### Which of the crystals that contain nickel has the wanted heat capacity at 300 K

The question is which of 9 crystals that contain nickel has a heat capacity at 300 K of 22.40 J/(K·mol of atoms) to within 0.10 J/(K·mol of atoms). The heat capacity at 300 K is obtained candidate by candidate from PBEsol calculations in VASP.

The following table gives the volume per atom of every candidate, as found in earlier calculations.

\begin{tabular}{lr}
\hline
candidate & volume per atom (Å³) \\
\hline
ScGaNi2 (Heusler) & 13.2 \\
Ni2B (I4/mcm) & 8.5 \\
HfAlNi2 (Heusler) & 13.6 \\
NiSe (NiAs type) & 14.7 \\
HfNiSi (half-Heusler) & 15.6 \\
ScNi (CsCl type) & 15.2 \\
LaNi2B2C (I4/mmm) & 11.4 \\
NiMo3 (Cu3Au type) & 14.0 \\
Ga3Ni2 (P-3m1) & 13.5 \\
\hline
\end{tabular}

For crystals that contain nickel, earlier results indicate that the volume per atom and the heat capacity at 300 K mostly rise together, with a larger volume per atom going with a higher heat capacity at 300 K. We let this guide the search. LaNi2B2C is calculated first, and its heat capacity at 300 K is 19.61 J/(K·mol of atoms). The value is too low. A larger volume per atom should help, so we take NiSe, whose volume per atom is 14.7 Å³, and obtain 24.98 J/(K·mol of atoms). The linear estimate from the last two results is a volume per atom of roughly 13.1 Å³. Among those left, ScGaNi2, at 13.2 Å³, is nearest, and its calculation gives 24.48 J/(K·mol of atoms). After three runs, the search stops without finding the crystal it was meant to find. The rule behind the search and the values obtained so far place the wanted volume per atom between 11.4 Å³ and 13.2 Å³, but no remaining candidate has a volume per atom in that range. Of the crystals computed, ScGaNi2 came closest, with 24.48 J/(K·mol of atoms).